Determination of the biaxial strain in the (100) plane at which LaYNb2O8 (P2) attains a specified effective hole mass

The biaxial strain in the (100) plane at which the effective hole mass of LaYNb2O8 (P2) reaches 1.976 mₑ, within 0.004 mₑ, is sought. It is determined by calculations with r2SCAN in VASP 6.6.1. No settings other than -0.75, 0, +0.75 and +1.5 % are available for runs.

A first calculation is made at 0 %, with the result 1.952 mₑ. As the result is too low and a single run does not indicate the direction, a second calculation is performed at +1.5 %, yielding 2.007 mₑ. On a straight line through the last two results the target lies near +0.65 %. This is approximated by +0.75 %, which gives 1.978 mₑ. With this result inside the tolerance, the search is complete after three runs.